Search over strain along [0001] under uniaxial stress for a given mean nearest-neighbour distance of BaTiO3 (P6_3/mmc)

This section determines, by PBE calculations in the unnamed code, the strain along [0001] under uniaxial stress that brings the mean nearest-neighbour distance of BaTiO3 (P6_3/mmc) to 2.1599 Å with a tolerance of 0.0010 Å. The available runs are restricted to -2, -1, 0, +1 and +2 %.

At 0 %, the starting point, the result is 2.1540 Å. The value so far is too low. Since stretching a crystal usually moves its atoms apart, the next setting lies on the side this indicates, and +2 % gives 2.1655 Å.

The last two points, joined by a straight line, meet the target at around +1.0 %. Taking the nearest available setting, +1 %, the result is 2.1596 Å. With this the target of 2.1599 Å is met to within tolerance, and no further runs are needed.

The following table sets out all of the runs above, in the order in which they were performed.

| strain (%) | mean nearest-neighbour distance (Å) |
|---|---|
| 0 | 2.1540 |
| 2 | 2.1655 |
| 1 | 2.1596 |